Among 8 crystals that contain scandium, we look for one with a band gap of 0.878 eV, within 0.100 eV. The band gap is calculated with PBEsol using SIESTA, for one candidate after another. Each candidate's mean nearest-neighbour distance has been calculated before, and the values are summarised below.

<table>
<tr><th>candidate</th><th>mean nearest-neighbour distance (Å)</th></tr>
<tr><td>ScPb2BiS6 (Fm-3m)</td><td>2.6766</td></tr>
<tr><td>Sc3AlN4 (Cmmm)</td><td>2.1699</td></tr>
<tr><td>Sc3AlC (Pm-3m)</td><td>2.4230</td></tr>
<tr><td>ScAlIn2N4 (Pmmm)</td><td>2.2185</td></tr>
<tr><td>ScCdAg2 (Heusler)</td><td>2.8748</td></tr>
<tr><td>ScNbO4 (P2/c)</td><td>1.9461</td></tr>
<tr><td>Lu2ScGaO6 (P-6m2)</td><td>2.0354</td></tr>
<tr><td>ScCu2 (I4/mmm)</td><td>2.6345</td></tr>
</table>

For crystals that contain scandium, a larger mean nearest-neighbour distance has mostly gone together with a smaller band gap in earlier results. We use this to decide which candidate to try. We begin with ScCdAg2. Its band gap comes out as 0.000 eV. That is too low, so the next candidate should have a smaller mean nearest-neighbour distance: ScPb2BiS6, at 2.6766 Å. It gives 0.000 eV. Below the target: a smaller mean nearest-neighbour distance is needed, and Sc3AlC, at 2.4230 Å, gives 0.000 eV. As the value falls short of the target, a crystal with a smaller mean nearest-neighbour distance is chosen next. This is ScAlIn2N4, at 2.2185 Å, and the result is 0.893 eV. This crystal therefore meets the target, and the search stops after four runs.